Target: density = 6.53 g/cm³ ± 0.30 g/cm³. Candidates: 14 crystals that contain copper. Method: r2SCAN in VASP 6.6.1, one candidate per run.

The mean atomic mass of each candidate, known beforehand, is given in the table.

```
candidate,structure,mean atomic mass (u)
GaCu3N,Pm-3m,54.87
Mg3Cu3As4,P-43m,56.32
CuAsN2,I-42d,41.62
AlCdCuHgSe4,I-4,89.93
Cu3Ru,Fm-3m,72.93
Cu2PbS2,I4/mmm,79.68
HfCuSn,P6_3/mmc,120.25
GaCuTe2,I4/mcm,97.12
NiCuSe2,P3m1,70.05
Sr2CuSO2,Immm,50.47
AlCuSe2,I-42d,62.12
TlCuSe2,P-4m2,106.47
Cu2Au3Sn,P1,139.45
TiNb2Cu6Pt,P4mm,81.00
```

Rule from earlier results, limited to crystals that contain copper: a higher mean atomic mass mostly goes with a higher density. This rule guides the choice.

1. Starting with Cu2PbS2, the calculated density is 7.39 g/cm³.
2. The result exceeds the target. The next candidate has a lower mean atomic mass: NiCuSe2 (70.05 u), giving 6.35 g/cm³.

The tolerance is met, and this crystal is the one looked for. The search took two runs.